Among 12 crystals that contain lanthanum, I search for a formation energy of -1.40 eV/atom within 0.10 eV/atom, using r2SCAN in the unnamed plane-wave code for one candidate after another.

I list below the mean nearest-neighbour distance of each candidate, as known from earlier calculations.

```
candidate     structure  mean nearest-neighbour distance (Å)
LaCuAuGe2         I-4m2                                 2.68
KLaHf2Se6        P4/mmm                                 2.79
LaAu2Ge2         I4/mmm                                 2.72
LaZn          CsCl type                                 3.25
CaLa2SiO6           R-3                                 1.97
Ba2LaTaO6        P4/mmm                                 2.27
Sr3LaSi8            R32                                 2.67
La4Pt4BiSb3       P-43m                                 2.95
LaFe2BiO6            R3                                 2.05
LaInAg2Se2O2       P4mm                                 2.51
LaLuO3            P-6m2                                 2.30
LaNi2Ge2         I4/mmm                                 2.55
```

In earlier results for crystals that contain lanthanum, the formation energy mostly rises with the mean nearest-neighbour distance, so a larger mean nearest-neighbour distance points to a higher formation energy. I picked candidates on that basis. For Sr3LaSi8, the first candidate, I get -0.44 eV/atom. Since the value is above the target, I choose LaLuO3, whose mean nearest-neighbour distance is smaller at 2.30 Å. Its result is -3.49 eV/atom. A straight line through the last two results puts the target at a mean nearest-neighbour distance of about 2.55 Å. Of the remaining candidates, LaNi2Ge2 comes nearest (2.55 Å), and it gives -0.70 eV/atom. Drawing a straight line through the last two results, I expect the target at a mean nearest-neighbour distance of about 2.49 Å. LaInAg2Se2O2, with 2.51 Å, is nearest and gives -1.43 eV/atom. This is the crystal I was looking for.